The question was at which strain along [110] under uniaxial stress Cu2ZnSnSe4 (I-4) would have a mean nearest-neighbour distance of 2.4184 Å, to within 0.0004 Å. Calculations with PET-OMAD-S in UPET were used to answer it. Calculations could be done only for the settings -2, -1, 0, +1 and +2 %, and no values between or beyond these were available.

The first setting tried was -1 %, and the result was 2.4134 Å.

At this point the value was too low. From physics, stretching a crystal usually moves its atoms apart. Following this, +1 % was run next and gave 2.4194 Å.

Because the target lay between the values at -1 % and +1 %, the next run was placed at 0 %, in between, and it gave 2.4172 Å.

The search ended without a suitable setting. The target of 2.4184 Å lay between the results for 0 % and +1 %, which are neighbouring settings, but neither result was within the tolerance. The closer one was +1 %, with 2.4194 Å, and a straight line between the two results reached the target at about +0.5 %.